Which number of layers puts the band gap of GeSe (Pnma) where we want it

At what number of layers does GeSe (Pnma) reach a band gap of 0.83 eV, to within 0.02 eV? Calculations with rev-vdW-DF2 in Quantum ESPRESSO can settle this. You can't pick an arbitrary value here. Runs are possible only at 1, 2, 3 and 4 layers.

I started at 2 layers, which gives 0.99 eV. Too high, but a single run doesn't show the trend. A second run at 4 layers gives 0.82 eV. The result is within the tolerance around the target, which ends the search after two runs.